**On the biaxial strain in the (001) plane required for a given mean nearest-neighbour distance of Si4Ge5Sn (I-4m2)**

Calculations with PBE, performed in VASP 6.6.1, are used to determine the biaxial strain in the (001) plane at which Si4Ge5Sn (I-4m2) attains a mean nearest-neighbour distance of 2.4508 Å, to within 0.0030 Å. The set of settings at which calculations were possible is limited to -3.6, -2.4, -1.2 and 0 %.

Calculated at 0 %, the value is 2.4569 Å.

At this stage the result is too high. It is known that stretching a crystal usually moves its atoms apart, and the search therefore moves to -1.2 %. This setting gives 2.4439 Å.

The search ends without a suitable setting. Although 2.4508 Å lies between the results for -1.2 % and 0 %, which are adjacent among the available settings, both fall outside the tolerance. Of these, 0 % comes closest, giving 2.4569 Å, and a straight line between the two results would reach the target near -0.6 %.